## Zr3HfO8 (I-42m): reaching a target mean nearest-neighbour distance by varying the biaxial strain in the (001) plane

For Zr3HfO8 (I-42m), we look for the biaxial strain in the (001) plane that brings the mean nearest-neighbour distance to 2.089 Å, allowing a tolerance of 0.001 Å. Each run is a PBE calculation in Quantum ESPRESSO. The settings open to us are limited to 0, +0.75, +1.5 and +2.25 %, so only these can be considered.

The first run, at 0 %, gives 2.076 Å. The result is too low. Physics helps with the next choice here: stretching a crystal usually moves its atoms apart. Following this, we move to +0.75 %, which gives 2.083 Å. Fitting a straight line to the last two points, we expect the target at roughly +1.39 %. The closest available choice, +1.5 %, yields 2.089 Å. The result is within the tolerance of the target value, so no further runs are needed. In total the search took three runs.